## Looking through films that contain magnesium for a given electron affinity

Out of 9 films that contain magnesium, we look for one with an electron affinity of 3.268 eV, within 0.040 eV, and compute the electron affinity one candidate at a time with PBE+D3(BJ) in SIESTA. The geometry comes from another method: we relax each crystal structure with PBEsol before computing anything else. Here is the band gap for each candidate, taken from earlier calculations.

| candidate | crystal structure | film | band gap (eV) |
|---|---|---|---|
| Mg3ZnSe4(11-20) | R-3m | 9.6 Å | 0.76 |
| MgZn3S4(100) | Pmn2_1 | 9.6 Å | 3.14 |
| MgZn2CdO4(010) | Cm | 6.6 Å | 1.60 |
| MgZnO2(11-20) | R3m | 9.7 Å | 2.04 |
| MgZnSeS(11-20) | R3m | 8.0 Å | 2.75 |
| MgCdSe2(110) | I-42d | 8.5 Å | 2.27 |
| Mg3TeSeS(100) | Imm2 | 8.5 Å | 2.34 |
| MgSn2O5(001) | Cmcm | 15.3 Å | 0.96 |
| MgCd4Se5(100) | I-4m2 | 4.3 Å | 2.31 |

Here the band gap helps us. For films that contain magnesium, earlier results show that a larger band gap mostly means a smaller electron affinity, so we pick candidates accordingly. We start with Mg3ZnSe4(11-20), and its electron affinity comes out at 3.907 eV. The result is above the target, so we go for a larger band gap. With MgSn2O5(001), at 0.96 eV, we get 5.344 eV. With MgSn2O5(001), we move further from the target instead of closer. So band gap doesn't decide everything, and we go on. Since we're above the target, we try MgZn3S4(100), with its larger band gap of 3.14 eV. It gives 2.870 eV. The linear estimate from our last two results points to a band gap of about 2.79 eV. We take MgZnSeS(11-20), nearest at 2.75 eV, and get 3.286 eV. Here we find it: this is the crystal we are after.